Selecting one of the gallium-doped crystals that contain sulfur by its change in volume per atom

The task is to find, among 10 gallium-doped crystals that contain sulfur, one with a change in volume per atom of 0.24 % ± 0.05 %. Candidates are calculated one by one with HSE06 in the unnamed code.

Earlier calculations provide the distance to the site's neighbours of every candidate. The table shows them.

```
candidate	crystal structure	defect	mean distance to neighbours (Å)
In2S3	R-3c	Ga-doped, cell of 30 atoms	2.5079
CdAg2SiS4	Pmn2_1	Ga-doped, cell of 32 atoms	2.2760
CdCu2GeS4	Pmn2_1	Ga-doped, cell of 32 atoms	2.3466
Ag2GeS3	Cmc2_1	Ga-doped, cell of 36 atoms	2.2954
ZnCu2GeS4	Pmn2_1	Ga-doped, cell of 32 atoms	2.2804
Ag2HgSiS4	I-42m	Ga-doped, cell of 32 atoms	2.5060
Cu2GeSe2S	Imm2	Ga-doped, cell of 30 atoms	2.3899
AlAg2BS4	I-4	Ga-doped, cell of 40 atoms	2.2631
Zn3Cd2Se4S	R3m	Ga-doped, cell of 40 atoms	2.4302
SiS2	I-42d	Ga-doped, cell of 24 atoms	2.2795
```

Earlier results on gallium-doped crystals that contain sulfur give a trend. Where the distance to the site's neighbours is larger, the change in volume per atom is mostly smaller. The choice of candidate follows it.

1. The first candidate is Ga-doped SiS2. Its change in volume per atom comes out at 0.35 %.
2. The result lies above the target. Next is Ga-doped Ag2GeS3, with a larger distance to the site's neighbours of 2.2954 Å. It gives −0.38 %.
3. A straight line through the last two results puts the target at a distance to the site's neighbours of about 2.2819 Å. Of the candidates left, Ga-doped ZnCu2GeS4 is closest, at 2.2804 Å. It gives −0.02 %.

Nothing was found in three runs. By the search rule and the results so far, the distance to the site's neighbours of the wanted crystal lies between 2.2795 Å and 2.2804 Å. No candidate left to try falls there. The closest was Ga-doped SiS2's, 0.35 %.